# Finding the right mean nearest-neighbour distance among crystals that contain tin

We look for a mean nearest-neighbour distance of 2.726 Å, within 0.030 Å, among 13 crystals that contain tin. The mean nearest-neighbour distance is calculated with rev-vdW-DF2 in VASP, one candidate at a time.

We do not need to calculate the mean atomic mass. It is known for all candidates:

```
candidate          mean atomic mass (u)
CuSnS2 (P4mm)                        62
W2MoSnS8 (P-6m2)                     70
V3SnSe8 (P-3m1)                      75
GeSnO2 (Pnma)                        56
Sn3Se5S (P3m1)                       87
BaSn2PbO6 (Amm2)                     68
Ag2SnPbS5 (P3m1)                     78
Ge2Sn2SeS7 (P3m1)                    57
Mo2Sn2SeS7 (P3m1)                    61
Sn4SeS3 (Imm2)                       81
Ge3Sn2C3 (P3m1)                      61
PbSnS2 (R-3m)                        98
TiW2SnS8 (P-6m2)                     66
```

Earlier results give us a rule of thumb for crystals that contain tin. When the mean atomic mass is higher, the mean nearest-neighbour distance is mostly larger too. This guides which candidate we try.

We begin with Ag2SnPbS5 and get 2.647 Å. We are below the target. So we look for a higher mean atomic mass. Sn4SeS3, at 81 u, gives 2.638 Å. The rule of thumb fails for Sn4SeS3. Its result is further from the target. Other things matter besides the mean atomic mass. We go on. We are below the target. So we look for a higher mean atomic mass. Sn3Se5S, at 87 u, gives 2.716 Å. So the search ends here, after three runs. This is the crystal we wanted.